Using VASP with r2SCAN, we search for the biaxial strain in the (001) plane at which the Fermi velocity of TaIr3 (Cu3Au type) equals 6.64 ×10⁵ m/s to within 0.02 ×10⁵ m/s. Only the following settings can be computed: 0, +0.75, +1.5 and +2.25 %.

We begin at +1.5 %, which gives 6.44 ×10⁵ m/s.

The value is below the target. With only one run we cannot yet tell the direction, so we try 0 % next, which gives 6.63 ×10⁵ m/s.

With this, the target of 6.64 ×10⁵ m/s is met within the tolerance, and we stop.